This section determines the share of N replaced by P for which BN (wurtzite) has a maximum zone-centre vibration frequency of 666.25 cm⁻¹, with a tolerance of 30.00 cm⁻¹. The calculations were done with MACE at the MACE-MPA-0 level. Permitted settings for the runs: 0, 33.3, 83.3 and 100 %.

At 83.3 %, the calculated value is 557.93 cm⁻¹. As the value is too low and one run gives no direction, a second calculation is performed at 0 %, with the result 1090.76 cm⁻¹. The target lies between the results at 0 % and 83.3 %, so the next run is at 33.3 %, between them. It gives 665.61 cm⁻¹. The deviation from the target is within the tolerance, which ends the search.